To find at which thickness of a film with (11-20) faces the minimum direct gap of Cd4As2S (P3m1) comes to 0.56 eV, within 0.06 eV, we ran calculations with PBEsol in Quantum ESPRESSO 7.5. Runs are possible at 4.4, 6.7, 8.9 and 11.1 Å and at no other setting.

A first run at 4.4 Å gives 1.81 eV. The starting setting sat at the edge of what is available, and the value it produced is too high. That leaves only settings on one side. Running 8.9 Å next gives 0.89 eV.

That step was in the right direction but too short. We go further, to 11.1 Å, which gives 0.52 eV. With 0.52 eV at 11.1 Å, the target of 0.56 eV is met after three runs.